**Screening crystals of three elements for a specified effective hole mass**

This section searches 9 crystals of three elements for an effective hole mass of 1.69 mₑ, with a tolerance of 0.06 mₑ. We compute the effective hole mass of one candidate after another with r2SCAN in Quantum ESPRESSO. The geometries rest on PBEsol, with which we relax each crystal before the calculations reported here. The starting point is the band gap of each candidate, which earlier calculations supply as follows.

```json
[
  {"candidate": "RbLiI2", "structure": "P4/mmm", "band gap (eV)": 3.980},
  {"candidate": "HfPtSi", "structure": "half-Heusler", "band gap (eV)": 1.554},
  {"candidate": "Zr3Hf2O10", "structure": "I4/mmm", "band gap (eV)": 3.889},
  {"candidate": "Ca3PF3", "structure": "Pm-3m", "band gap (eV)": 2.717},
  {"candidate": "NaLiH2", "structure": "P4/mmm", "band gap (eV)": 4.357},
  {"candidate": "K2WO4", "structure": "C2/m", "band gap (eV)": 5.039},
  {"candidate": "YAlN2", "structure": "P3m1", "band gap (eV)": 2.185},
  {"candidate": "LaIO", "structure": "P4/nmm", "band gap (eV)": 4.338},
  {"candidate": "LiTaO3", "structure": "R-3", "band gap (eV)": 4.619}
]
```

The choice of candidates draws on earlier results for crystals of three elements: within this group, a larger effective hole mass mostly accompanies a larger band gap.

We take K2WO4 first and obtain an effective hole mass of 3.05 mₑ.

This result is too high, so we turn to a crystal with a smaller band gap: Ca3PF3, whose band gap is 2.717 eV. It gives 0.51 mₑ.

A straight line through the last two results puts the target at a band gap of about 3.796 eV. Among the remaining candidates, Zr3Hf2O10 comes nearest (3.889 eV), and it gives 0.74 mₑ.

Since the result falls short of the target, the next candidate has a larger band gap. We take LiTaO3 (4.619 eV) and find 1.72 mₑ.

Here the result agrees with the target of 1.69 mₑ, which identifies this crystal as the one sought.